At which biaxial strain in the (001) plane does the volume per atom of Si (diamond) come to 20.51 Å³, within 0.04 Å³? The search answers this with PBEsol calculations in Quantum ESPRESSO 7.5. Calculations are available only at -1, 0, +1 and +2 %.

The first run is at 0 %. It gives 20.04 Å³. A result that is too low calls for a change of setting. The change is chosen because stretching a crystal usually gives it more volume. +1 % is taken next. It yields 20.28 Å³. A linear estimate gives about +2.0 %. The run is made at +2 %, as close as the settings allow. The result is 20.51 Å³. This is within the tolerance. The search ends here.